For AlB3N4 (Imm2), which pressure gives a lattice parameter b of 11.7161 Å, to within 0.0600 Å? Calculations with PET-OMAD-S+D3(BJ), run in UPET 0.3.1, will tell us. The runs are restricted to 0, 2, 4 and 8 GPa, and no other settings can be used.

We start at 0 GPa, which gives 12.1725 Å. The value so far is too high. Since pressure usually shortens the lattice parameters, the next setting should be 4 GPa, which gives 11.3851 Å. A linear estimate from the last two runs puts the target at about 2.3 GPa. The nearest setting we can use is 2 GPa, giving 11.7046 Å. That is within the tolerance, so the search finishes after three runs.

Below is a summary of all the runs, kept in the order in which they were made.

```
pressure (GPa)    b (Å)
0               12.1725
4               11.3851
2               11.7046
```